Goal: a minimum direct gap of 5.728 eV, within 0.200 eV, among 8 crystals of three elements. Candidates are calculated singly with HSE06@PBE in GPAW 26.7.0. Before these calculations, all structures were relaxed with a different method, PBEsol.

For all candidates, the mean atomic mass is known in advance:

```
candidate,structure,mean atomic mass (u)
Si2Ge3Sn,C222,65.46
Si3Sn3N8,P-6,39.46
Al2InP3,Imm2,43.62
K2SiO3,Cmc2_1,25.71
SiCO4,P2,17.35
InB3P4,I-42m,33.89
TaNbO5,Cm,50.55
Al3GaP4,P-43m,34.32
```

Guide for the search: in earlier results for crystals of three elements, a higher mean atomic mass mostly came with a smaller minimum direct gap. We start with InB3P4 and obtain 1.274 eV. The result is too low. With a lower mean atomic mass of 17.35 u, SiCO4 is next and gives 8.681 eV. Joining the last two results by a straight line gives a mean atomic mass of about 23.94 u. Among those left, K2SiO3, at 25.71 u, is nearest. Its result is 5.681 eV. This crystal is the one sought, and the search ends.